Calculations with UPET 0.3.1, using PET-MAD-S 1.6, are employed to determine the strain along [010] under uniaxial stress at which the uniaxial stress of Ba2I2O (Cmmm) equals −0.16 GPa to within 0.05 GPa. Calculations are, however, available only at -2, -1, +1 and +2 %, so the answer must be drawn from these settings alone.

Starting at +2 %, one obtains 0.51 GPa. Because more stretching needs more tensile stress, a value that is too high indicates which side of the range to explore. The next run, at +1 %, yields 0.27 GPa.

On a linear estimate, the target should be met at approximately −0.8 %. The closest setting on offer is −1 %, and there the result is −0.18 GPa. The result lies within the tolerance, so no further runs are needed.